**The volume per atom of W2Si3Ge (Amm2) as a function of strain along [100] under uniaxial stress, and where it meets the target**

For W2Si3Ge (Amm2), we look for the strain along [100] under uniaxial stress that brings the volume per atom to 13.756 Å³, allowing a tolerance of 0.020 Å³. Each run is a calculation with r2SCAN in GPAW 26.7.0. It is worth stating the constraint explicitly: the only settings available for runs are -2.4, -1.2, 0, +1.2 and +2.4 %.

A first run at 0 % yields 13.874 Å³.

The value so far is too high. Since stretching a crystal usually gives it more volume, the next setting should lie on the side this indicates, and so we take -1.2 %, which gives 13.754 Å³.

The value at -1.2 %, 13.754 Å³, meets the target of 13.756 Å³, so we stop after two runs.